## Search among crystals that contain gallium for a set formation energy

The search covers 15 crystals that contain gallium, and ends when a candidate with a formation energy of −0.3885 eV/atom, within 0.0400 eV/atom, is found. Each PBE calculation is done in CP2K.

The table below gives the known mean atomic mass of every candidate.

```
candidate    structure  mean atomic mass (u)
ScAlGaN3          Imm2                  30.6
AlGa3Sb3N         P3m1                  76.9
Ga5As2P3           R3m                  59.1
Ga2In2Te3Se       Fmm2                 103.9
AlGa4InAs6        P3m1                  72.5
AlGa2InO6        P-3m1                  37.7
GaInTe3            R32                 113.5
YAlGaN3           Imm2                  37.9
Al2GaAs3            Cm                  58.1
AlGa2BAs4           Pm                  59.6
AlGa5Sb5P           Cm                  84.6
Li3Ga            Fm-3m                  22.6
GaIn2Sb2P         Imm2                  95.6
AlGaInAs3           Cc                  72.7
TiGaInAs3         P3m1                  76.2
```

Among crystals that contain gallium, a higher mean atomic mass has mostly gone with a higher formation energy in earlier results. The search uses this to pick the next candidate.

GaIn2Sb2P is tried first and gives −0.1334 eV/atom. This is too high, so a crystal with a lower mean atomic mass is tried next: AlGa5Sb5P, whose mean atomic mass is 84.6 u. It gives −0.1981 eV/atom. On a linear estimate, the target corresponds to a mean atomic mass near 52.2 u. Among the remaining crystals Al2GaAs3 is closest, at 58.1 u, and its result is −0.4513 eV/atom. A straight line through the last two results puts the target at a mean atomic mass of about 64.7 u. Of the candidates left, AlGa2BAs4 comes nearest (59.6 u), and it gives −0.1675 eV/atom. The result exceeds the target, so a crystal with a lower mean atomic mass is needed. Ga5As2P3, with 59.1 u, gives −0.4098 eV/atom. That matches the target of −0.3885 eV/atom, and the search stops after five runs.